The task is to locate the biaxial strain in the (11-20) plane at which ZnS (P6_3mc) reaches a volume per atom of 19.13 Å³, with a tolerance of 0.03 Å³. Calculations were done with PET-OMAD-S in UPET 0.3.1. Runs are available only at -0.8, 0, +0.8 and +1.6 %.

Starting at 0 % yields 19.22 Å³.

At this stage the value is too high. Given that stretching a crystal usually gives it more volume, -0.8 % is the setting to try. It returns 19.05 Å³.

Between -0.8 % and 0 %, which are adjacent settings, the results straddle the target of 19.13 Å³. Neither falls within tolerance, so the search stops with no setting found. -0.8 % comes closest with 19.05 Å³, and a straight line between the two results gives roughly -0.42 %.